Which of 12 crystals of three elements has a minimum optical phonon frequency of 83.6 cm⁻¹, within 6.0 cm⁻¹? Calculations with PBEsol in the unnamed plane-wave code are run for one candidate at a time. Previous calculations have determined the bulk modulus of all candidates. The table gives these results.

| candidate | structure | bulk modulus (GPa) |
|---|---|---|
| YSc4N5 | I4/m | 200.0 |
| HfTi4N4 | I4/m | 248.7 |
| SrCdGe | P-6m2 | 43.4 |
| V6CN2 | P-31m | 281.2 |
| Fe6AuPt | P4/mmm | 193.2 |
| Ga5InP6 | P3m1 | 80.3 |
| CuAgBr2 | P3m1 | 42.8 |
| Ni6Cu2C | Fm-3m | 221.7 |
| NaZnGe | P4/nmm | 37.6 |
| SiCO4 | P2_1 | 58.9 |
| HfZn2Al | P4/mmm | 115.8 |
| Sc4GaN5 | C2/m | 212.5 |

The choice among candidates rests on a trend seen earlier for crystals of three elements. There, a higher minimum optical phonon frequency mostly accompanies a higher bulk modulus.

HfZn2Al is calculated first. The result is 124.0 cm⁻¹.

This result is too high. A crystal with a lower bulk modulus is taken next. This is SiCO4, with a bulk modulus of 58.9 GPa, and it gives 128.1 cm⁻¹.

The rule of thumb fails for SiCO4, whose result lies further from the target. Other factors besides the bulk modulus must play a role. The search proceeds. Since the result is too high, a candidate with a lower bulk modulus is chosen. NaZnGe has a bulk modulus of 37.6 GPa and gives 86.6 cm⁻¹.

The target is met by NaZnGe, with 86.6 cm⁻¹. Altogether three runs were needed.